To find a crystal among 9 crystals that contain lithium with a mean nearest-neighbour distance of 2.0395 Å, within 0.0100 Å, the candidates were calculated one by one with RPBE+D3, using VASP. The mean atomic mass of each candidate was already known and is listed in the following table.

```
candidate     structure  mean atomic mass (u)
Li2BrCl          P4/mmm                  32.3
LiF           rock salt                  13.0
LiMgBi           P4/nmm                  80.1
LiAlSi           P4/nmm                  20.7
Li2Te      antifluorite                  47.2
LiCl          NiAs type                  21.2
LiSnP            P4/nmm                  52.2
Li3Sb          P6_3/mmc                  35.6
LiCl          rock salt                  21.2
```

Previous results for crystals that contain lithium indicated that the mean atomic mass and the mean nearest-neighbour distance mostly rose together, with a higher mean atomic mass usually meaning a larger mean nearest-neighbour distance. This informed the selection.

The search began with Li2BrCl, which gave 2.6620 Å. The value exceeded the target, and LiF, whose mean atomic mass of 13.0 u was lower, was calculated next. It gave 2.0349 Å. The search was complete when LiF gave 2.0349 Å, meeting the target of 2.0395 Å after two runs.